This record follows a search for the share of Sb replaced by N that brings the volume per atom of InSb (zinc blende) to 15.497 Å³, within 1.000 Å³. All runs used PBEsol in Quantum ESPRESSO. Results can be looked up for the settings 0, 25, 50, 75 and 100 %, but not for any intermediate setting.

We start at 75 %, which gives 19.291 Å³.

Too high. Since one point says nothing about the direction, we make a second run at 100 %, which gives 15.421 Å³.

With this result the target of 15.497 Å³ is met, and the search ends.

An interpolation between the runs suggests that exactly 15.497 Å³ corresponds to about 99.5 %.